This memo describes a search for the biaxial strain in the (0001) plane at which ScAu2BiO4 (P-3m1) has an in-plane stress of −1.821 GPa, within 0.200 GPa. Each run is a calculation with PBEsol in Quantum ESPRESSO. Calculations can be run only at the following settings: -1.5, -0.75, +0.75 and +1.5 %.

The first run, at +0.75 %, gives 0.871 GPa. With the result too high, the choice of the next setting follows from the fact that more stretching needs more tensile stress. Running −1.5 % gives −1.799 GPa. The value falls within the tolerance of the target, which completes the search in two runs.